At which strain along [001] under uniaxial stress does the uniaxial stress of MgZn4Te4Se (Imm2) come to 0.925 GPa, within 0.090 GPa? Calculations with PBE in VASP answer this. Only the settings -2.4, -1.2, +1.2 and +2.4 % can be run.

A first calculation at +1.2 % returns 0.450 GPa.

More stretching needs more tensile stress. With the value too low, this points to +2.4 % as the next setting. Result: 0.924 GPa. The target of 0.925 GPa is met within tolerance, and the search stops here.